Goal: a maximum zone-centre phonon frequency without LO shift of 880 cm⁻¹, to within 30 cm⁻¹. The candidates are 11 crystals that contain lithium. SevenNet-0 calculations in SevenNet 0.13.0 are run for one at a time. Below is the bulk modulus of each candidate, taken from earlier calculations.

```
candidate    structure  bulk modulus (GPa)
Li3LaBiP          P3m1                  48
LiNiO2          P4/mmm                 144
LiTaO3            R-3c                 138
RbLi2BiI6        Fm-3m                  21
LiBiO3             R-3                  61
LiZnPO4           Pnma                  94
LiLaSb2         P4/nmm                  50
Cs2LiLaI6        Fm-3m                  13
LiMn6In3Sb3      P-6m2                  64
CaLi2MgP2O8        P-3                  86
LiNbO3            R-3c                 127
```

For crystals that contain lithium, earlier results help. When the bulk modulus is higher, the maximum zone-centre phonon frequency without LO shift is mostly higher as well. The choice follows this trend. We start with LiMn6In3Sb3. The result is 281 cm⁻¹. This falls short. A higher bulk modulus should help, so LiTaO3 is tried. Its bulk modulus is 138 GPa, its result 870 cm⁻¹. That is close enough to 880 cm⁻¹. The search ends after two runs.